Among 12 crystals of space group Pmc2_1, the one with a density of 4.915 g/cm³ is to be found, to within 0.200 g/cm³. The candidates are calculated one at a time in VASP with PBE. For all candidates, the mean atomic mass is known in advance. It is given in the table below.

\begin{tabular}{lr}
\hline
candidate & mean atomic mass (u) \\
\hline
HfCo2MoSi2 & 74.7 \\
ZnCdO2 & 52.4 \\
TaNbN2 & 75.5 \\
GaInP2 & 61.6 \\
TiSiO4 & 23.3 \\
ZnCdSnO4 & 51.5 \\
HfNbCo2Si2 & 74.2 \\
TaVO5 & 44.6 \\
NiPtSiGe & 88.6 \\
PdPt3Si4 & 100.5 \\
Al2FeCo & 42.2 \\
VCo2NiSi2 & 47.3 \\
\hline
\end{tabular}

In earlier results for crystals of space group Pmc2_1, crystals with a higher mean atomic mass mostly showed a higher density. Candidates are therefore picked with this trend in mind.

The calculation is first made for ZnCdSnO4, giving 6.350 g/cm³.

The result lies above the target. For this reason Al2FeCo is taken next, as its mean atomic mass is lower (42.2 u). A value of 5.644 g/cm³ is obtained.

A lower mean atomic mass should bring the value down, so TiSiO4 is chosen, with 23.3 u. Its result is 1.985 g/cm³.

Here a search is seen to end without a result. The guiding rule and the values obtained so far suggest that the wanted mean atomic mass lies between 23.3 u and 42.2 u. However, no remaining candidate has a mean atomic mass in this window, so no further run is made. The closest value, 5.644 g/cm³, belongs to Al2FeCo.